Find the pressure for which the volume per atom of LiFeS2O8 (C2/m) equals 10.0 Å³, within 0.1 Å³. The calculations use PBEsol and run in VASP. Only the following settings can be computed: 0, 2, 4 and 6 GPa.

First, a run at 0 GPa. This gives 11.4 Å³. The value so far is too high. We know that pressure lowers the volume per atom. So the next setting is 4 GPa, on the side this points to. It gives 10.3 Å³.

The last two runs define a straight line. On it, the target lies at roughly 5.1 GPa. The closest setting we can use is 6 GPa, which gives 10.0 Å³. That is within the tolerance, and no further run is needed.